This section searches 11 crystals that contain cadmium for a volume per atom of 26.47 Å³ within 0.30 Å³. Each candidate is calculated in turn with PBEsol in VASP. Each candidate comes with a known mean atomic mass, collected in the table below.

```
candidate     structure  mean atomic mass (u)
Cd2SeS           Pmn2_1                    84
Cd5Te2SeS2          R3m                    96
SrLaCd4           F-43m                   113
ZnCd4HgS6            Pm                    76
ZnCd5Te4Se2        P3m1                   108
CdSiAs2           I-42d                    73
MgZn2CdSe3S          Cm                    67
Cs2CdPbBrCl5       Pmmm                    84
LiGa2Cd            P2/m                    65
Mg4CdSe5          I-4m2                    60
CdPb3Se4           R-3m                   131
```

Earlier results for crystals that contain cadmium show that those with a higher mean atomic mass mostly have a larger volume per atom. This guides the choice of candidates.

The search starts at ZnCd4HgS6, whose volume per atom is 23.90 Å³.

The result is too low. A higher mean atomic mass points to Cd5Te2SeS2, with 96 u, and the calculation gives 29.06 Å³.

Since the result is too high, the next candidate has a lower mean atomic mass. We choose Cd2SeS (84 u) and obtain 26.46 Å³.

The result matches the target within the tolerance, which identifies this crystal as the one sought.